**Searching crystals of space group I-4m2 for a target basal-plane lattice thermal conductivity at 300 K**

This memo tracks a search through 12 crystals of space group I-4m2 for a basal-plane lattice thermal conductivity at 300 K of 24 W/(m K), within 1 W/(m K). Each candidate is run separately with PBEsol in the unnamed code. We already have the transverse speed of sound of every candidate from earlier calculations. The table sums it up.

| candidate | transverse speed of sound (km/s) |
|---|---|
| In2CuAsS2 | 2.2 |
| MgZn4Te5 | 2.0 |
| Mg2Zn2CdSe5 | 2.0 |
| AlGa4P5 | 3.7 |
| AlGa4Sb5 | 2.4 |
| In2CuAsSe2 | 2.0 |
| GaIn2As2P | 2.5 |
| MgHg4S5 | 1.6 |
| Mg2Zn2CdTe5 | 1.8 |
| In2CuAsTe2 | 1.9 |
| AlGa2In2P5 | 3.2 |
| Zn3Be2SeS4 | 3.3 |

The choice is guided by earlier results for crystals of space group I-4m2, where a higher transverse speed of sound usually came with a higher basal-plane lattice thermal conductivity at 300 K. We start with In2CuAsS2. Its basal-plane lattice thermal conductivity at 300 K is 7 W/(m K). Since the value is too low, we try AlGa2In2P5, which has a higher transverse speed of sound of 3.2 km/s. Result: 38 W/(m K). A linear estimate from the last two points lands at about 2.7 km/s for transverse speed of sound. The closest remaining candidate is GaIn2As2P (2.5 km/s), which gives 24 W/(m K). So this is the one, and the search ends here.